I looked for a crystal among 13 crystals of space group P-3m1 with an effective electron mass of 0.48 mₑ within 0.02 mₑ, calculating one candidate at a time with rev-vdW-DF2 in VASP. The minimum direct gap for each candidate, from earlier calculations:

```
candidate,minimum direct gap (eV)
ZnCdSe2,0.87
HfSn4Se10,0.75
Mg2In2Te2S3,1.26
Cd3H4O5,0.86
SnBi4Te7,0.31
Sr2MgS3,3.05
Mg2Sb2O5,1.56
WMoTe4,0.91
MgIn2H8,3.47
Mg2Sc2Te2S3,1.71
Ge3I4Br2,1.28
CdZnS2,1.32
WMoSe4,1.27
```

For crystals of space group P-3m1, earlier results show a larger effective electron mass mostly in those with a larger minimum direct gap. The search follows this. First candidate: Mg2Sc2Te2S3, giving 1.99 mₑ. Above the target. SnBi4Te7 has a smaller minimum direct gap, 0.31 eV, and gives 0.11 mₑ. The linear estimate from the last two results is a minimum direct gap of about 0.59 eV. The closest remaining candidate is HfSn4Se10, at 0.75 eV, giving 0.39 mₑ. Since the value is too low, the next choice is WMoTe4, whose minimum direct gap is larger at 0.91 eV. The result is 0.49 mₑ. That meets the target of 0.48 mₑ, and the search stops after four runs.